Using PET-OMat-S in UPET 0.3.1, I searched for the strain along [100] under uniaxial stress that gives Ta2O5 (Cmmm) a density of 7.385 g/cm³, within 0.009 g/cm³. The available settings are -3, -1.5, 0, +1.5 and +3 %, and I have no runs between them.

At 0 %, the first result is 7.415 g/cm³. Because stretching a crystal usually lowers its density and the current value is too high, the next setting to try is +3 %. It gives 7.319 g/cm³.

The last two runs, joined by a straight line, point to about +0.9 %. I take +1.5 % as the nearest setting and obtain 7.368 g/cm³. None of the available settings gives a result within the tolerance. The target of 7.385 g/cm³ sits between the values for 0 % and +1.5 %, which are neighbours. Of the two, +1.5 % is closer, at 7.368 g/cm³. Drawing a straight line between them, I estimate the target at about +1.0 %.